The search covers 14 films that contain magnesium for a work function of 3.70 eV, within 0.10 eV. Each candidate is run separately with PBE in VASP 6.6.1. Each candidate's mean nearest-neighbour distance, taken from earlier calculations:

| candidate | crystal structure | film | mean nearest-neighbour distance (Å) |
|---|---|---|---|
| SrCaMg2(11-20) | – | 7 Å, Sr at the surface | 3.33 |
| Li2MgAu2Sn(10-10) | – | 8 Å, Mg at the surface | 2.79 |
| MgIn3(111) | Cu3Au type | 8.0 Å | 3.23 |
| BaSrMg2(010) | Cm | 8.1 Å | 3.29 |
| MgZn2CdO4(010) | Amm2 | 12.0 Å | 1.97 |
| MgHf(11-20) | WC type | 7.6 Å | 2.95 |
| MgB2(11-20) | P6/mmm | 7.7 Å | 1.93 |
| Mg5Ge(10-10) | R32 | 7.8 Å | 2.83 |
| Mg3Zn2O5(100) | C2/m | 4.4 Å | 1.91 |
| MgAl3Cu(001) | – | 12 Å, Mg at the surface | 2.65 |
| MgCd(110) | – | 8 Å, Cd at the surface | 2.98 |
| LaMgAlAu(110) | F-43m | 10.2 Å | 2.94 |
| MgCu2O3(100) | Pmmn | 6.1 Å | 1.90 |
| MgZn2CuO4(010) | – | 8 Å, Cu at the surface | 1.89 |

The choice is guided by earlier results for films that contain magnesium: a larger mean nearest-neighbour distance has mostly come with a smaller work function.

The search starts with MgZn2CdO4(010), which gives 5.42 eV. To come down, the next choice is MgHf(11-20), whose mean nearest-neighbour distance of 2.95 Å is larger. It gives 3.48 eV. A straight line through the two latest results reaches the target at a mean nearest-neighbour distance of about 2.84 Å. Next is Mg5Ge(10-10), the closest left at 2.83 Å, giving 3.54 eV. The linear estimate from the last two results is a mean nearest-neighbour distance of about 2.51 Å. The closest remaining candidate is MgAl3Cu(001), at 2.65 Å: 3.65 eV. The result meets the target of 3.70 eV, which ends the search with this crystal.